Our goal is a crystal with an effective hole mass of 1.027 mₑ, within 0.040 mₑ, among 14 crystals of space group Pm. With PBE+D3(BJ) in VASP, we calculate one candidate at a time until we find one. Before starting, we gather the band gap of each candidate from earlier calculations in the following table.

| candidate | band gap (eV) |
|---|---|
| Ga3In5Se5S3 | 0.594 |
| Al4In4Se5S3 | 1.131 |
| W3MoTe2Se4S2 | 0.636 |
| Al4Ga2Sb3As3 | 0.439 |
| ZrTiSeS5 | 0.510 |
| Mo4TeSe7 | 0.661 |
| Sb4Se3SI4 | 1.295 |
| Mo4Te2Se5S | 0.475 |
| AlGa3In4Se5S3 | 0.746 |
| ScSb3Te5Se | 0.407 |
| InBi2SbTe4S2 | 0.361 |
| ZrHfSeS5 | 0.682 |
| Hf4SeS7 | 0.744 |
| Nb2SbAsO8 | 2.391 |

Among crystals of space group Pm, earlier results show that the effective hole mass is mostly larger when the band gap is larger, which gives us a sensible order in which to test the candidates.

The first candidate is W3MoTe2Se4S2, and the calculation gives 0.915 mₑ. Because the value is below the target, we look for a larger band gap and take AlGa3In4Se5S3 (0.746 eV). Its result is 0.238 mₑ. Contrary to the rule of thumb, AlGa3In4Se5S3 takes us further from the target. Clearly the band gap does not decide everything, and the search goes on. Since we are below the target, the next candidate should have a larger band gap. We choose Sb4Se3SI4, whose band gap is 1.295 eV, and get 1.001 mₑ. With this result the search is over, because this crystal is the one being sought.